For Cs2InAuCl6 (Pmn2_1), what pressure gives a mean nearest-neighbour distance of 2.60 Å within 0.01 Å? Calculations with PBE, done in VASP 6.6.1, will tell us. The calculations can only be run at the following settings: 0, 2, 4 and 8 GPa.

To start, we try 0 GPa, which gives 2.70 Å.

The result so far is too high. Since pressure usually brings the atoms closer together, the next setting should lie on the side that corrects this, so we ran 4 GPa, which gave 2.64 Å.

The last two runs define a straight line, and it meets the target at about 6.7 GPa. Since 8 GPa is the nearest setting we can use, we run there and find 2.60 Å.

That is close enough to the target of 2.60 Å, and no further runs were needed. In total the search took three runs.